The task is to find, among 15 crystals that contain sulfur, a crystal with an effective hole mass of 0.468 mₑ, give or take 0.020 mₑ. Calculations with GLLB-SC, carried out in GPAW, are made for one candidate after another. Before these calculations, the crystal structures had been relaxed with a different method, namely r2SCAN.

Each candidate's minimum direct gap is available from earlier calculations, and the table that follows sets these values side by side.

```
candidate          minimum direct gap (eV)
MgZnCd4S6 (P3m1)                       2.7
Zn3HgSe2S2 (Cm)                        1.5
NaS (P6_3/mmc)                         2.8
Cd4TeSe2S (P3m1)                       0.6
ZnCdSeS (P3m1)                         1.8
Cd3HgSe2S2 (Cm)                        1.1
HfSnSO2 (P4/mmm)                       1.4
MgSnPbS3 (P3m1)                        1.1
Sn4Se3S5 (R3m)                         1.5
YAgTeS (Pmm2)                          1.4
HgPb3Se2S2 (Cm)                        1.7
Zn4TeSe2S (P3m1)                       1.0
Cd4Te2SeS (P-42m)                      1.2
Zn8Se3S5 (P3m1)                        2.6
ZnCd5SeS5 (Cm)                         2.2
```

Since earlier results for crystals that contain sulfur show that a larger minimum direct gap mostly goes with a larger effective hole mass, the minimum direct gap of each candidate serves as a guide in choosing which one to try.

Our first calculation is for HfSnSO2, and it returns an effective hole mass of 0.157 mₑ. The result falls short of the target. We therefore choose ZnCd5SeS5, with its larger minimum direct gap of 2.2 eV, and the calculation gives 0.463 mₑ. This crystal is therefore the one the search was looking for.